Question: which of 13 crystals that contain titanium has a Young's modulus of 500.3 GPa, within 10.0 GPa? We calculate the Young's modulus one candidate at a time, using PET-OMAD-S in UPET. Earlier calculations cover the volume per atom of each candidate. The values are collected in this table.

| candidate | structure | volume per atom (Å³) |
|---|---|---|
| Y3TiN4 | Pm-3m | 13.1 |
| TiWN2 | P-6m2 | 9.7 |
| HfTiB4 | Immm | 9.1 |
| Ti4PdPt3Si3Sn | R3m | 17.2 |
| Ti3Al4Pt | Pm | 15.3 |
| Hf2Ti5N7 | Immm | 9.9 |
| Hf3Ti2Si3 | P6_3/mcm | 16.7 |
| ZrTiSi2 | Pmn2_1 | 15.9 |
| Ti2TaAl5 | P4/mmm | 15.7 |
| Ti2Pt2SiGe | P-4m2 | 16.9 |
| Hf3TiNb2N6 | C2/m | 10.8 |
| TiAs | rock salt | 16.8 |
| TiNbCN | P4/mmm | 10.2 |

In earlier results for crystals that contain titanium, candidates whose volume per atom is larger mostly have a Young's modulus that is lower. We rely on this when choosing. The first candidate is TiNbCN. Its Young's modulus comes out as 392.6 GPa. This is too low. So we pick a crystal with a smaller volume per atom: HfTiB4, at 9.1 Å³. It gives 510.5 GPa. A straight line through the last two results puts the target at a volume per atom of about 9.2 Å³. Of the remaining candidates, TiWN2 comes nearest (9.7 Å³). It gives 507.1 GPa. This crystal meets the target of 500.3 GPa within the tolerance. We stop here, after three runs.